**Search among crystals of space group Pm-3m for a given maximum atomic spin moment**

Among 11 crystals of space group Pm-3m, the search is for one with a maximum atomic spin moment of 0.722 μB within 0.090 μB, using PBE calculations in Quantum ESPRESSO, one candidate at a time. Listed below is the mean nearest-neighbour distance of every candidate, as obtained in earlier calculations.

```
candidate	mean nearest-neighbour distance (Å)
GaFe3N	2.0529
Mn3PdN	2.1275
Ni4N	2.0183
Fe3HgC	2.1254
ZnCo3N	2.0250
TiIn3N4	2.3105
Mn3GaP	2.3785
MgCo3C	2.0389
LiNi3C	2.0329
Co3AlB	2.0373
Mn3ZnN	2.0463
```

For crystals of space group Pm-3m, earlier results point to a link: a larger mean nearest-neighbour distance usually comes with a larger maximum atomic spin moment. The search uses this as a guide. The search opens with Mn3ZnN, which gives 1.277 μB. This is too high, so a crystal with a smaller mean nearest-neighbour distance is next: Ni4N, with 2.0183 Å. It gives 0.675 μB. Its value matches the target of 0.722 μB within the tolerance, so the search ends here.